Candidates among crystals of space group P4/mmm for a required shear modulus

Among 13 crystals of space group P4/mmm, a crystal with a shear modulus of 37.7 GPa (tolerance 2.0 GPa) is sought. Candidates are calculated one after the other with BEEF-vdW using VASP 6.6.1. Earlier calculations have given the mean nearest-neighbour distance for every candidate. These values are collected below.

```json
[
  {"candidate": "In2Co", "mean nearest-neighbour distance (Å)": 2.705},
  {"candidate": "AlGaIr2", "mean nearest-neighbour distance (Å)": 2.628},
  {"candidate": "TiAl", "mean nearest-neighbour distance (Å)": 2.821},
  {"candidate": "TiNbAl2", "mean nearest-neighbour distance (Å)": 2.832},
  {"candidate": "BaYSe2F", "mean nearest-neighbour distance (Å)": 2.724},
  {"candidate": "TaRh", "mean nearest-neighbour distance (Å)": 2.809},
  {"candidate": "TaPt", "mean nearest-neighbour distance (Å)": 2.832},
  {"candidate": "TaPd", "mean nearest-neighbour distance (Å)": 2.829},
  {"candidate": "Ca6SiGeO2", "mean nearest-neighbour distance (Å)": 2.568},
  {"candidate": "Hf3Pd5", "mean nearest-neighbour distance (Å)": 2.806},
  {"candidate": "Y2Sc2O", "mean nearest-neighbour distance (Å)": 2.530},
  {"candidate": "Pt2SeS", "mean nearest-neighbour distance (Å)": 2.608},
  {"candidate": "In2Rh", "mean nearest-neighbour distance (Å)": 2.794}
]
```

For crystals of space group P4/mmm, a higher shear modulus has mostly been found together with a larger mean nearest-neighbour distance in earlier results, and candidates are chosen on this basis. The first candidate is BaYSe2F, and its shear modulus comes out as 30.2 GPa. As the value lies below the target, Hf3Pd5 is selected, having a larger mean nearest-neighbour distance of 2.806 Å. It gives 51.6 GPa. Since the result is too high, a smaller mean nearest-neighbour distance is required. The candidate In2Rh (2.794 Å) gives 37.7 GPa. The target, 37.7 GPa, is met by this crystal, which is therefore the one sought.